At which pressure does the mean nearest-neighbour distance of CoNi2Ru2Si10 (R3m) come to 2.324 Å, within 0.002 Å? Calculations with r2SCAN, carried out in VASP 6.6.1, are used to answer this. Only the settings 0, 4, 8 and 12 GPa are available for the runs.

At 8 GPa, the first calculation yields 2.292 Å. The result so far is too low, and since pressure usually brings the atoms closer together, the setting 4 GPa is the appropriate next step. It gives 2.307 Å. The straight line through the two most recent results meets the target at roughly -0.5 GPa. At 0 GPa, the nearest setting available, the result is 2.324 Å. This lies within the tolerance of the target value, and no further runs are needed.